Tuning the electron affinity of TiO2 (I4_1/amd) through the thickness of a film with (001) faces

The aim of this part of the work was to locate the thickness of a film with (001) faces for which the electron affinity of TiO2 (I4_1/amd) equals 4.95 eV within a tolerance of 0.02 eV. The calculations were carried out with LDA in CP2K. Since runs are possible only at 4.9, 7.3, 9.7 and 12.1 Å, the answer is restricted to these values.

The search started from 12.1 Å, which gives a value of 5.08 eV. With the first run at the edge of the range giving too high a value, the search could continue in one direction only, and the run at 7.3 Å then gave 4.95 eV. The result is thus within the tolerance, and the search concluded after two runs in total.